This brief records a search for the pressure that brings the linear thermal expansion coefficient at 300 K of Te (P3_121) to 23.1 ×10⁻⁶/K, to within 0.7 ×10⁻⁶/K, using r2SCAN as implemented in VASP. Only the settings 0, 0.5, 1, 1.5 and 2 GPa are accessible to the calculations.

At 0 GPa, the initial calculation yields 29.1 ×10⁻⁶/K.

An extreme setting was used for the first run, and the resulting value exceeded the target. The remaining settings all lie on one side of it. Of these, 1 GPa came next and gave 19.3 ×10⁻⁶/K.

From the last two runs, a linear estimate puts the target at approximately 0.61 GPa. The nearest setting that can be used is 0.5 GPa, which gives 23.5 ×10⁻⁶/K.

This lies within the tolerance, and the search ends here.